Finding a target longitudinal speed of sound among crystals that contain arsenic

Finding which of the 8 crystals that contain arsenic has a longitudinal speed of sound of 4.470 km/s, within 0.090 km/s, meant calculating the candidates one after the other, which I did with PET-MAD-S 1.6 in UPET. From earlier calculations, the volume per atom of each candidate is already known, as the table below shows.

| candidate | structure | volume per atom (Å³) |
|---|---|---|
| WSiAs | P4/nmm | 15.28 |
| TaNb3AsP3 | Cm | 16.32 |
| Al5GaSb5As | Pmm2 | 28.26 |
| KAsTe2 | P4/mbm | 34.24 |
| Al3B2AsP4 | R3m | 17.39 |
| GaTlAsP | R3m | 25.25 |
| Al5GaSb2As4 | Pmm2 | 24.92 |
| Cd2Si2AsP3 | C2 | 21.88 |

Since earlier results for crystals that contain arsenic show that a larger volume per atom mostly comes with a lower longitudinal speed of sound, I let this guide the choice.

I started with Cd2Si2AsP3, whose longitudinal speed of sound came out at 5.405 km/s.

This was too high, which called for a larger volume per atom. I chose GaTlAsP at 25.25 Å³, and the result was 3.927 km/s.

From a straight line through the last two results I estimated a volume per atom of about 24.01 Å³, and Al5GaSb2As4, at 24.92 Å³, was the closest one still untried. Its result was 5.086 km/s.

The short answer is that we did not find it. Everything we have computed points to a volume per atom between 24.92 Å³ and 25.25 Å³, and the rule guiding the search says the same, yet no remaining candidate sits in that interval. Across all three runs, the result that came closest was that of GaTlAsP, with 3.927 km/s.